Screening crystals that contain thallium for a chosen bulk modulus

Among 13 crystals that contain thallium, I looked for one with a bulk modulus of 44.67 GPa (within 3.00 GPa), calculating the candidates one after another with PBEsol in Quantum ESPRESSO. Here are the values of volume per atom for the candidates, all from earlier calculations:

```
candidate                  volume per atom (Å³)
LiTlC (half-Heusler)                     14.018
TlI (rock salt)                          40.538
InTlAg2I4 (I422)                         31.489
AlGaTlP3 (P3m1)                          22.339
YTlSe2 (R-3m)                            27.728
NbTlPt (half-Heusler)                    20.306
TlAgTe (Pnma)                            26.910
Sc3TlB (Pm-3m)                           19.845
Sc3TlC (Pm-3m)                           18.207
YTlS2 (R-3m)                             24.996
CaTlF3 (cubic perovskite)                17.286
TlNi2S2 (I4/mmm)                         17.313
TlCl (CsCl type)                         26.607
```

The choice of candidates is guided by earlier results for crystals that contain thallium, in which a larger volume per atom has mostly gone together with a lower bulk modulus.

The search begins with Sc3TlC, for which the bulk modulus is 106.03 GPa. The result is too high, so a crystal whose volume per atom is larger comes next. That is YTlSe2 (27.728 Å³), which gives 45.20 GPa. That matches the target of 44.67 GPa, and the search ends after two runs.